**Searching crystals of space group C2/m for a wanted volume per atom**

We search 12 crystals of space group C2/m for a volume per atom of 22.350 Å³, within 0.900 Å³, calculating one candidate after another with PET-OMat-S+D3(BJ) as implemented in UPET. Below we list the mean atomic mass, which is already available for all candidates.

```
candidate      mean atomic mass (u)
Sb2As2Te3Se2S                  96.6
Sc4InN5                        36.5
K2MgMnF6                       27.1
KCO2                           20.8
Sc3InN4                        38.2
Sb4Te5Se                      120.4
B2PN                           16.7
BiI3                          147.4
Na2LaLuS4                      61.0
Bi6Te7Se2                     153.7
ZrHf4S10                       75.1
Bi2Te3                        160.2
```

Earlier work on crystals of space group C2/m suggests a helpful rule for them: where the mean atomic mass is higher, the volume per atom is mostly larger as well. This guides the choice.

Our first calculation, for Sc4InN5, yields 11.514 Å³. The value falls short, so we move to Sb2As2Te3Se2S, with a higher mean atomic mass of 96.6 u, and obtain 26.500 Å³. A linear estimate through the two most recent results gives a mean atomic mass of about 80.0 u. Of the candidates still available, ZrHf4S10 lies nearest at 75.1 u, and its result is 21.568 Å³. It therefore matches the target of 22.350 Å³, and the search is complete.